### Matching the mean nearest-neighbour distance of Ta3Al5 (Pmmm) to a goal through the biaxial strain in the (010) plane

The question here is at which biaxial strain in the (010) plane the mean nearest-neighbour distance of Ta3Al5 (Pmmm) reaches 2.778 Å, within 0.003 Å. We answer it with r2SCAN calculations in VASP. The available settings are limited to -1.2, 0, +1.2 and +2.4 %.

At 0 %, the first calculation yields 2.759 Å. Our current value is too low, and stretching a crystal usually moves its atoms apart. The search therefore moves to +1.2 %, which gives 2.779 Å. The result falls within the tolerance, so the search is finished after two runs. Between the runs, the value would pass exactly 2.778 Å at about +1.14 %, judging by interpolation.